### The minimum direct gap of crystals of three elements: a targeted search

The question addressed here is which of 14 crystals of three elements has a minimum direct gap of 6.8 eV, within 0.2 eV. The minimum direct gap is calculated with rSCAN in GPAW, one candidate at a time. The crystal structures used here had previously been relaxed with r2SCAN.

The mean atomic mass of each candidate is already known and is listed below.

```
candidate  structure  mean atomic mass (u)
TiSnO3          Amm2                  42.9
GaAgTe2        I-42d                 108.2
YScO3           P3m1                  36.4
K3BiCl6        Fm-3m                  53.9
Zr3HfO8         Pmm2                  48.3
RbMgSb        P4/nmm                  77.2
Cd2TeSe       Pmn2_1                 107.8
Pb6Te5Se        P2/m                 163.3
Si2CO6          C222                  18.2
CdPbS2          P3m1                  95.9
Pb2TeSe       P4/mmm                 155.2
TiSi2O6           C2                  22.2
ScInS2          R-3m                  56.0
CsMgSb        P4/nmm                  93.0
```

For crystals of three elements, earlier results indicate that the minimum direct gap is mostly smaller where the mean atomic mass is higher. The choice of the next candidate follows this.

For TiSnO3, the first candidate, the calculated minimum direct gap is 2.1 eV. This is too low, so a crystal with a lower mean atomic mass is taken next: Si2CO6, whose mean atomic mass is 18.2 u. It gives 6.8 eV. This crystal is the one looked for, and no further candidates need to be examined.